**Setting the density of Zn2CdHgS4 (Pm) by share of S replaced by Se**

Target: a density of 5.6 g/cm³ for Zn2CdHgS4 (Pm), within 0.1 g/cm³. Setting: share of S replaced by Se. Method: Stillinger-Weber in LAMMPS 22 Jul 2025. For this, the options are 0, 25, 50, 75 and 100 %, with nothing outside that list.

The first run, at 50 %, gives 5.8 g/cm³. The value is too high so far. One run is not enough to tell which direction helps, so we try 75 % next, which gives 6.1 g/cm³.

A linear estimate from the last two runs points to about 33 %. The closest setting we can use is 25 %, and it gives 5.6 g/cm³. This is close enough to 5.6 g/cm³, and the search ends.